The goal is a crystal with a mean nearest-neighbour distance of 2.59 Å. A deviation of up to 0.02 Å is accepted. There are 12 crystals that contain indium to choose from. We calculate them one by one with PBEsol in VASP 6.6.1. For all candidates, the mean atomic mass is known in advance. It is given below.

| candidate | structure | mean atomic mass (u) |
|---|---|---|
| AlIn2Sb3 | Imm2 | 103.65 |
| Al4In4Bi4As3P | Imm2 | 103.68 |
| In2CuPS2 | I-4m2 | 64.71 |
| AlInAs2 | P-4m2 | 72.91 |
| AlGa3In2Sb6 | C222 | 99.70 |
| InAg2Au | P4/mmm | 131.88 |
| AlIn3Sb4 | P-43m | 107.31 |
| In2CN | R-3m | 63.91 |
| In2AsN | Pmc2_1 | 79.64 |
| In6Sb2AsP3 | Cm | 91.69 |
| Ga4In3TlC6 | Pm | 64.27 |
| In4Au4Sn3Sb | Pm | 143.75 |

The choice follows a trend seen in earlier results for crystals that contain indium. Those with a higher mean atomic mass mostly have a larger mean nearest-neighbour distance.

First comes AlIn2Sb3. Its result is 2.72 Å.

This lies above the target. We therefore try In6Sb2AsP3, whose mean atomic mass is lower, at 91.69 u. Its result is 2.60 Å.

This is the crystal that was looked for. The search took two runs.